At which biaxial strain in the (10-10) plane does the mean nearest-neighbour distance of TaN (P-62m) reach 2.078 Å, within 0.001 Å? We answer this with r2SCAN calculations in VASP. Runs can be performed at -1.5, -0.75, 0, +0.75 and +1.5 %, but not at any intermediate setting.

At 0 %, the first result is 2.085 Å. So far the value is too high. We know that stretching a crystal usually moves its atoms apart, so the search continues with -1.5 % and obtains 2.072 Å. Drawing a straight line through the latest two points puts the target near -0.81 %. At -0.75 %, the closest setting, the result is 2.078 Å. This matches the target of 2.078 Å within the tolerance, so the search ends.